To find the pressure at which Al2CoRu (P4/mmm) has a density of 7.121 g/cm³ (within 0.020 g/cm³), I did a series of PET-OMat-S runs with UPET. I should mention that I'm limited to 0, 3, 6 and 9 GPa, and runs at any other setting aren't possible.

A first calculation at 0 GPa came out at 7.019 g/cm³.

So far the value had come out too low. As pressure raises the density, the sensible next step was 3 GPa, and that run gave 7.133 g/cm³. That falls within the tolerance, so no further runs were needed.